The question here is at which biaxial strain in the (001) plane the density of BaFeCoAs2 (I-4m2) reaches 6.83 g/cm³, to within 0.01 g/cm³. We answer it with MACE-MPA-0 calculations in MACE 0.3.16. The set of possible runs is fixed: -2, -1, 0, +1 and +2 %.

At 0 %, the first value obtained is 6.75 g/cm³. The value so far is too low. Since stretching a crystal usually lowers its density, the next run moves to -1 %, which gives 6.79 g/cm³. A linear estimate from the last two runs gives about -2.0 %. The nearest setting we can use is -2 %, and it yields 6.83 g/cm³. That is close enough to the target of 6.83 g/cm³, and the search stops after three runs.

The runs mentioned on this page are tabulated below in the sequence they were done.

| strain (%) | density (g/cm³) |
|---|---|
| 0 | 6.75 |
| -1 | 6.79 |
| -2 | 6.83 |